This record asks which of 11 crystals of space group R3 has a maximum zone-centre phonon frequency without LO shift of 444 cm⁻¹, to within 20 cm⁻¹. The maximum zone-centre phonon frequency without LO shift is calculated for one candidate at a time with PET-OMat-S in UPET.

Values of volume per atom from earlier calculations are listed for every candidate below.

| candidate | volume per atom (Å³) |
|---|---|
| Si3Ge3N8 | 10.68 |
| MgTiSb2S6 | 22.75 |
| Ti2RuBiO6 | 11.75 |
| Zr3Nb3SnSb | 20.57 |
| InCo3O6 | 9.69 |
| InAu4Bi | 21.31 |
| Ga3In3WO12 | 11.80 |
| CrCo3Si4 | 11.30 |
| CoAuSn2 | 20.18 |
| Ti3FeSi4 | 14.20 |
| NiCuSn2O6 | 11.64 |

For crystals of space group R3, earlier results link a larger volume per atom to a lower maximum zone-centre phonon frequency without LO shift in most cases, so candidates were chosen with this in mind.

Starting with Zr3Nb3SnSb, the calculated maximum zone-centre phonon frequency without LO shift is 218 cm⁻¹.

Too low. Moving to a smaller volume per atom, the search takes Ti3FeSi4, at 14.20 Å³, which returns 449 cm⁻¹.

As this is close enough to the target of 444 cm⁻¹, no further crystals were examined.